The task is to find, among 14 crystals that contain magnesium, a crystal whose minimum direct gap lies within 0.20 eV of 1.29 eV. Candidates are calculated one after the other with PBEsol in GPAW 26.7.0.

The table below collects the volume per atom of the candidates, as found in earlier calculations.

```
candidate	structure	volume per atom (Å³)
K2MgCl2F2	I4/mmm	23.0
MgHfAl2O6	P4/mmm	9.6
Mg2HgSe2S	I-4m2	25.8
CaMgCl4	P4/mmm	22.5
Mg2ZnSe2S	Cmc2_1	23.6
Mg3P2	P-3m1	19.2
BaMgC2O6	R-3m	12.1
KNaMgF4	I4mm	13.7
MgPbAsP	I2_12_12_1	27.5
MgZnTe2	P6_3mc	30.5
Mg4Ta2S9	P-3c1	19.7
Mg3CdSe2S2	Cmm2	24.7
Mg3TeSe2	P3m1	28.4
Mg2PbSe3	P-3m1	22.9
```

Since earlier results for crystals that contain magnesium show that those with a larger volume per atom mostly have a smaller minimum direct gap, the volume per atom of each candidate offered a guide to where its minimum direct gap would lie.

1. KNaMgF4 is calculated first. Its minimum direct gap is 6.27 eV.
2. This is too high, so a crystal with a larger volume per atom is next: MgZnTe2, whose volume per atom is 30.5 Å³. It gives 1.29 eV.

This is the crystal sought, since its result meets the target of 1.29 eV.